The task is to find which of 12 zinc vacancies has a defect formation energy of 4.09 eV, to within 0.10 eV. Calculations with MACE-MPA-0+D3(BJ) in MACE give the defect formation energy of one candidate at a time.

Earlier calculations supply the outward shift of the neighbours for all candidates, and the table below lists them.

\begin{tabular}{lrrr}
\hline
candidate & crystal structure & defect & mean outward shift of neighbours (Å) \\
\hline
LaZnPO & P4/nmm & Zn vacancy, −2.4\% biaxial strain in the (001) plane, cell of 31 atoms & -0.07 \\
MgZnSe2 & R-3m & Zn vacancy, cell of 27 atoms & 0.09 \\
MgZnO2 & R3m & Zn vacancy, cell of 27 atoms & 0.19 \\
ZnCd3Te2Se2 & Cmm2 & Zn vacancy, cell of 31 atoms & -0.16 \\
TiZn & CsCl type & Zn vacancy, cell of 31 atoms & -0.12 \\
Mg2Zn3CdTe6 & P3m1 & Zn vacancy (site 1 of 3), cell of 35 atoms & -0.09 \\
Zn6Te2Se3S & P3m1 & Zn vacancy (site 5 of 6), cell of 35 atoms & 0.02 \\
MgZn4O5 & R3m & Zn vacancy (site 1 of 4), cell of 29 atoms & 0.16 \\
ZnSiO3 & Imm2 & Zn vacancy, cell of 29 atoms & 0.08 \\
MgZn2Cd3S6 & P3m1 & Zn vacancy (site 2 of 2), cell of 35 atoms & -0.03 \\
ZnSnO3 & R32 & Zn vacancy, cell of 39 atoms & 0.10 \\
Zn2CdO3 & P3m1 & Zn vacancy (site 2 of 2), cell of 23 atoms & 0.17 \\
\hline
\end{tabular}

Among zinc vacancies, a larger outward shift of the neighbours mostly goes with a higher defect formation energy, as earlier results show. The search uses this to pick candidates. First in line is the Zn vacancy in Zn6Te2Se3S, with a calculated defect formation energy of 2.59 eV. Since the value is too low, the search moves to the Zn vacancy in MgZn4O5, whose outward shift of the neighbours is larger at 0.16 Å. Its result is 5.05 eV. A linear estimate calls for an outward shift of the neighbours of about 0.11 Å. The nearest candidate still untried is the Zn vacancy in ZnSnO3, at 0.10 Å, and its result is 4.71 eV. Too high, so we pick a crystal with a smaller outward shift of the neighbours. The choice is the Zn vacancy in ZnSiO3, at 0.08 Å, which gives 4.10 eV. The search therefore ends with this crystal, after four runs.